**Selecting from films that contain tellurium by electron affinity**

This section searches 17 films that contain tellurium for one with an electron affinity of 3.518 eV, within 0.040 eV, calculating one candidate at a time with PBEsol in VASP. Listed below is the band gap for each candidate, as found in earlier calculations.

```json
[
  {"candidate": "Cd2TeSe(110)", "crystal structure": "–", "film": "9 Å, Se at the surface", "band gap (eV)": 1.152},
  {"candidate": "LiInTe2(11-20)", "crystal structure": "P3m1", "film": "6.8 Å", "band gap (eV)": 1.252},
  {"candidate": "Mg3ZnCd2Te6(010)", "crystal structure": "Cm", "film": "6.8 Å", "band gap (eV)": 1.883},
  {"candidate": "CdSiTeC(11-20)", "crystal structure": "R3m", "film": "7.8 Å", "band gap (eV)": 0.742},
  {"candidate": "HgTe(110)", "crystal structure": "zinc blende", "film": "13.8 Å", "band gap (eV)": 0.265},
  {"candidate": "KAlTe2(101)", "crystal structure": "I4/mcm", "film": "5.3 Å", "band gap (eV)": 2.236},
  {"candidate": "CdHgTeS(11-20)", "crystal structure": "P3m1", "film": "6.6 Å", "band gap (eV)": 1.353},
  {"candidate": "BiSbTe2S(010)", "crystal structure": "Cm", "film": "4.2 Å", "band gap (eV)": 1.198},
  {"candidate": "MgCd2Te2Se(010)", "crystal structure": "Cm", "film": "11.2 Å", "band gap (eV)": 1.656},
  {"candidate": "Mg2Cd3Te5(11-20)", "crystal structure": "R3m", "film": "4.6 Å", "band gap (eV)": 2.296},
  {"candidate": "AlAuTe2(11-20)", "crystal structure": "R3m", "film": "4.5 Å", "band gap (eV)": 1.952},
  {"candidate": "HgCdTe2(100)", "crystal structure": "Pmn2_1", "film": "4.6 Å", "band gap (eV)": 1.905},
  {"candidate": "Mg3Zn2CdTe6(10-10)", "crystal structure": "P31m", "film": "20.1 Å", "band gap (eV)": 1.705},
  {"candidate": "HgZnTe2(11-20)", "crystal structure": "R3m", "film": "8.9 Å", "band gap (eV)": 1.087},
  {"candidate": "Mg4TeSe3(010)", "crystal structure": "Cm", "film": "6.4 Å", "band gap (eV)": 2.449},
  {"candidate": "MgCdTe2(11-20)", "crystal structure": "R3m", "film": "4.6 Å", "band gap (eV)": 2.388},
  {"candidate": "Mg3HgTe3S(11-20)", "crystal structure": "P3m1", "film": "6.7 Å", "band gap (eV)": 1.892}
]
```

Since earlier results for films that contain tellurium show a smaller electron affinity mostly where the band gap is larger, the candidates are chosen with this in mind.

First comes LiInTe2(11-20), whose electron affinity comes out as 4.186 eV.

Since the result is too high, the next candidate has a larger band gap. AlAuTe2(11-20), with 1.952 eV, gives 3.536 eV.

The target of 3.518 eV is met within the tolerance by this crystal, and no further candidates are needed.